### Screening crystals of four elements for a wanted value of the effective hole mass

Which of 8 crystals of four elements has an effective hole mass of 0.338 mₑ, within 0.060 mₑ? The effective hole mass is calculated for one candidate at a time with PBE in SIESTA. All calculations start from structures that were relaxed earlier with PBEsol. The band gap of each candidate is known from earlier calculations and is listed in the table below.

```
candidate,band gap (eV)
La2ScGaO6 (P4/mmm),2.923
Mg2Hg2TeSe3 (Pm),0.420
Y4AlGaN6 (R3),2.078
LuYTa2O8 (P2),3.996
HfTiPb2O6 (P2_1/c),1.379
LiLu4AlS8 (F-43m),1.041
TaNbAg2O6 (R-3),1.387
TaPb2BiO6 (Fm-3m),0.618
```

In earlier results for crystals of four elements, those with a larger band gap mostly also had a larger effective hole mass. This trend is used to decide which candidate to try next.

The first candidate is La2ScGaO6, with an effective hole mass of 0.794 mₑ. Since the value is too high, the next crystal should have a smaller band gap. The choice is Y4AlGaN6, at 2.078 eV, and it yields 0.965 mₑ. With Y4AlGaN6 the value moved away from the target, contrary to the rule of thumb. The band gap evidently does not decide everything, and the search goes on. Since the value is too high, the next crystal should have a smaller band gap. The choice is LiLu4AlS8, at 1.041 eV, and it yields 0.544 mₑ. A straight line through the last two results puts the target at a band gap of about 0.534 eV. Of the remaining candidates, TaPb2BiO6 comes nearest (0.618 eV), and it gives 0.322 mₑ. This crystal is the one that was looked for, so the search ends here.